## Which of the films that contain aluminium has the wanted electron affinity

The target is an electron affinity of 4.0 eV, within 0.1 eV, and the candidates are 9 films that contain aluminium. Calculations with SCAN in VASP 6.6.1 are run for one of them at a time. The geometry of each crystal comes from an earlier relaxation with r2SCAN. The following table lists the band gap for each candidate, taken from earlier calculations.

| candidate | crystal structure | film | band gap (eV) |
|---|---|---|---|
| Al3Ga2Sb5(100) | Imm2 | 4.4 Å | 1.4 |
| Al2O3(11-20) | R3m | 4.5 Å | 3.5 |
| Al2SiGeO7(010) | Cm | 7.8 Å | 3.5 |
| AlP(110) | zinc blende | 13.5 Å | 1.4 |
| AlSb(110) | zinc blende | 8.8 Å | 1.0 |
| InAlSb2(11-20) | P3m1 | 6.7 Å | 0.7 |
| TaAlO4(001) | P2/c | 4.9 Å | 3.1 |
| Al4GaAsP4(11-20) | R3m | 7.8 Å | 1.6 |
| AlGa2As2P(010) | Cm | 5.9 Å | 0.6 |

Among films that contain aluminium, a larger band gap has mostly gone with a smaller electron affinity in earlier results. We use this to decide which candidate to try.

First we calculate InAlSb2(11-20) and obtain 4.5 eV. Too high. The next candidate, Al4GaAsP4(11-20), has a larger band gap of 1.6 eV and gives 4.2 eV. That is too high, so we turn to a crystal with a larger band gap: TaAlO4(001), whose band gap is 3.1 eV. It gives 4.0 eV. That matches the target of 4.0 eV, so this crystal is the one sought.